The strain normal to the plane of Si2SnO6 (C2) should come to −2.22 %, within 0.20 %. The question is which biaxial strain in the (100) plane achieves this, and revPBE+D3(BJ) calculations in CP2K settle it. The calculations could be run only at -2.4, -1.2, +1.2 and +2.4 %.

The search begins at −1.2 %, which gives 1.10 %. The result is too high. Basic physics says that a crystal that is stretched in a plane usually gets thinner across it. This makes +1.2 % the sensible next setting. It returns −1.08 %. Drawing a straight line through the last two results points to about +2.5 %. The closest setting we can use is +2.4 %. It gives −2.13 %. This meets the target closely enough, and the search ends.